# Screening crystals that contain scandium by maximum zone-centre phonon frequency without LO shift

Here the search runs over 8 crystals that contain scandium. The aim is a maximum zone-centre phonon frequency without LO shift of 655.54 cm⁻¹, within 20.00 cm⁻¹, and each candidate is calculated separately with MACE-MPA-0 in MACE.

For each candidate, the bulk modulus is already known from previous calculations, and the table below gathers them.

```
candidate	structure	bulk modulus (GPa)
LuScAlGaO6	Cm	121.3
ScAl5Ag6O12	P-31m	150.9
ScTaPd2Sn2	R3m	120.1
LaYSc2O6	Fm-3m	163.6
ScVGe4	F222	118.5
ScTaO4	Pnc2	160.6
Sc2Al4FeGe2	I4/mmm	97.5
BaSc2SnO6	R3	124.6
```

Within crystals that contain scandium, earlier results show a higher bulk modulus mostly paired with a higher maximum zone-centre phonon frequency without LO shift, and this is what guides the choice here. First we calculate Sc2Al4FeGe2, which gives 363.87 cm⁻¹. The value falls short, so we pick BaSc2SnO6, whose bulk modulus is higher at 124.6 GPa. It yields 640.30 cm⁻¹. This crystal is therefore the one we were looking for.